At which strain along [0001] under uniaxial stress does the volume per atom of AlCu (R-3m) reach 13.97 Å³, within 0.01 Å³? I answer this with PBE calculations in CP2K. I can run calculations only at the following settings: 0, +0.5, +1 and +1.5 %.

Starting at 0 %, I get 13.87 Å³. My current result is too low, and stretching a crystal usually gives it more volume. I therefore chose +1 % and obtained 13.94 Å³. A linear estimate from the two latest runs gives about +1.43 %. The closest setting I can use is +1.5 %. It gives 13.97 Å³. This result lies within the tolerance of the target, and I stop after three runs.

All runs from this brief appear below in the order in which they were made.

```
strain (%),volume per atom (Å³)
0,13.87
1,13.94
1.5,13.97
```